Calculations with PET-OMat-S in UPET serve to establish the pressure at which BaZrAl2O6 (P2_1/c) attains a lattice parameter a of 5.4589 Å, within 0.0100 Å. The available runs are restricted to the settings 0, 2.5, 5 and 10 GPa.

The search starts at 0 GPa, where the result is 5.5621 Å.

As the current value is too high and pressure usually shortens the lattice parameters, the search moves to 2.5 GPa. The result there is 5.5107 Å.

The last two results, joined by a straight line, reach the target at roughly 5.0 GPa. At 5 GPa, the nearest available setting, the result is 5.4605 Å.

With 5.4605 Å at 5 GPa, the target of 5.4589 Å is met. In total, three runs were needed.